This search looks among 17 crystals that contain zirconium for a formation energy of -1.33 eV/atom within 0.10 eV/atom. Each candidate is calculated in turn with PBE in CP2K. Each candidate's mean nearest-neighbour distance, taken from earlier calculations, appears in the following table.

```
candidate           mean nearest-neighbour distance (Å)
Zr2TiPb3O9 (Pm)                                    2.07
ZrCu2WO6 (R-3)                                     1.97
ZrTiTaV (Pmm2)                                     2.80
Zr2HfTaN4 (P3m1)                                   2.25
SrZrN2 (R-3m)                                      2.39
Cs2ZrWCl6 (P-3m1)                                  2.77
Zr2HfTiO8 (I-4)                                    1.98
Na2ZrAlBO6 (R3m)                                   1.79
ZrHfNb2MoN5 (Imm2)                                 2.19
ZrTaCu2 (Pmma)                                     2.60
Ba2ZrTiO6 (P4/mmm)                                 2.21
ZrHf2TiN4 (Cm)                                     2.21
ZrTiO4 (P2_1)                                      1.99
ZrTaGe2 (R-3m)                                     2.66
Zr2SiC (R-3m)                                      2.45
ZrTaC2 (Pmmm)                                      2.26
ZrTiZn2O6 (R-3)                                    1.98
```

For crystals that contain zirconium, earlier results indicate that formation energy is mostly higher where mean nearest-neighbour distance is larger. The search uses this to pick candidates.

A first calculation on Na2ZrAlBO6 yields -2.49 eV/atom.

Since the result is too low, Zr2TiPb3O9 is chosen next for its larger mean nearest-neighbour distance of 2.07 Å, and it gives -2.39 eV/atom.

The value lies below the target. A candidate with a larger mean nearest-neighbour distance is needed. SrZrN2, at 2.39 Å, gives -1.37 eV/atom.

Here the result is within the tolerance around the target -1.33 eV/atom, so this is the crystal sought.